Finding the biaxial strain in the (10-10) plane that gives AlN (wurtzite) the wanted volume per atom

At what biaxial strain in the (10-10) plane does the volume per atom of AlN (wurtzite) come to 10.13 Å³ (within 0.02 Å³)? To find out, we ran PBEsol calculations in the unnamed plane-wave code. Runs can only be done at the following settings: -2.4, -1.6, -0.8 and 0 %.

The first result, at -0.8 %, is 10.35 Å³. Running -1.6 % next gives 10.24 Å³. The choice of side comes from the fact that stretching a crystal usually gives it more volume, and the value before it was too high.

A straight line through the last two runs reaches the target at about -2.40 %. The nearest available setting is -2.4 %, which gives 10.13 Å³. This is close enough to the target of 10.13 Å³, which ends the search after three runs.